# Choosing the share of As replaced by P for a desired volume per atom in Ga4InAs5 (I-4)

The target is a volume per atom of 21.7 Å³ for Ga4InAs5 (I-4), with a tolerance of 0.1 Å³, and the setting to be varied is the share of As replaced by P. The calculations are done with PET-OMat-S+D3(BJ) in UPET. Only the settings 0, 20, 60, 80 and 100 % are available for the runs.

The initial run is made at 0 % and gives 24.0 Å³. With the first run at an extreme setting and its value too high, all remaining choices lay on one side. Of these, 60 % was taken next. Its result was 22.2 Å³. Drawing a straight line through the last two runs places the target near 77 %. The closest setting that can be used is 80 %, and there the result is 21.7 Å³. With this result the target of 21.7 Å³ is met within the tolerance, and the search ends.